## Selecting a candidate by formation energy from crystals that contain niobium

This memo reports a search among 8 crystals that contain niobium for one with a formation energy of −0.90 eV/atom, to within 0.04 eV/atom. Candidates are calculated one after another with PET-MAD-S 1.6 using UPET 0.3.1.

For each candidate, the volume per atom is already known from earlier calculations:

| candidate | structure | volume per atom (Å³) |
|---|---|---|
| HfNb5N6 | P-6m2 | 10.828 |
| Nb2S5 | I4/mmm | 34.308 |
| Nb2AsP | P-6m2 | 16.710 |
| NbN | zinc blende | 13.434 |
| Nb3Au2 | I4/mmm | 17.792 |
| Ti2NbN3 | Pmmm | 9.957 |
| TiNbSi2 | P4/mmm | 16.518 |
| Nb5MoB3C3 | P3m1 | 11.648 |

For crystals that contain niobium, earlier results link a larger volume per atom to a higher formation energy in most cases. The choice of candidates follows that trend. A first calculation for Nb3Au2 returns −0.18 eV/atom. The value is above target. A smaller volume per atom should help, so Ti2NbN3 (volume per atom 9.957 Å³) was run next and gives −1.71 eV/atom. On a linear estimate, the target corresponds to a volume per atom of about 14.105 Å³. Running NbN, the closest remaining candidate at 13.434 Å³, gives −0.89 eV/atom. NbN meets the target with −0.89 eV/atom, after three runs.